This section describes a search among 10 crystals of three elements for a density of 4.42 g/cm³ (tolerance 0.10 g/cm³). Candidates were calculated sequentially with MACE-MPA-0+D3(BJ) in MACE 0.3.16. Known values of mean atomic mass for the candidates are collected in the table below.

```
candidate	mean atomic mass (u)
LiBiO2 (P4mm)	61.98
GaInO3 (R3)	46.51
TiSn3O8 (Immm)	44.33
Ca3ZnO4 (Pm-3m)	31.20
Ba3Ti2O7 (Fmm2)	51.64
ZrSiC2 (P3m1)	35.83
KMgF3 (cubic perovskite)	24.08
TaAlO4 (P2/c)	45.32
BSbN2 (R3)	40.15
Mg2SeS (P4/mmm)	39.91
```

Among crystals of three elements, a higher mean atomic mass has in earlier results mostly gone with a higher density. The selection of candidates was guided accordingly.

1. For LiBiO2, taken first, the result is 7.16 g/cm³.
2. This is too high, so a crystal with a lower mean atomic mass was chosen next: TiSn3O8, with a mean atomic mass of 44.33 u. It gives 6.19 g/cm³.
3. Being above the target, this result points to a lower mean atomic mass. Ca3ZnO4, with 31.20 u, was therefore calculated next and gives 4.04 g/cm³.
4. From the last two results, a linear estimate gives a mean atomic mass of approximately 33.52 u. Among the candidates not yet calculated, ZrSiC2 (35.83 u) is nearest, and its value is 4.47 g/cm³.

This is the crystal sought, identified after four runs.